For ZrMoN2 (P-3m1), the pressure giving a lattice parameter a of 3.0269 Å (within 0.0020 Å) is determined by a series of MACE-MPA-0 runs in MACE. Calculations are available for 0, 2.5, 5 and 7.5 GPa only.

At 0 GPa, the first run yields 3.0389 Å. So far the value is too high. 2.5 GPa is tried next, since pressure usually shortens the lattice parameters. It gives 3.0274 Å. With this, the tolerance is satisfied. In total, two runs were made.